The mean nearest-neighbour distance of MoTeS (single layer) as a function of biaxial strain in its plane

The target is a mean nearest-neighbour distance of 2.513 Å for MoTeS (single layer), within 0.002 Å. We calculate with PET-OMat-S in UPET to locate the biaxial strain in its plane that gives it. Runs are available at -2, -1, 0, +1 and +2 % and at no other setting.

A first calculation at -1 % gives 2.521 Å.

With the value too high, the study turns to the side that the physics favours, because stretching a crystal usually moves its atoms apart. It runs -2 % and obtains 2.514 Å.

This falls inside the tolerance, and no further run is needed.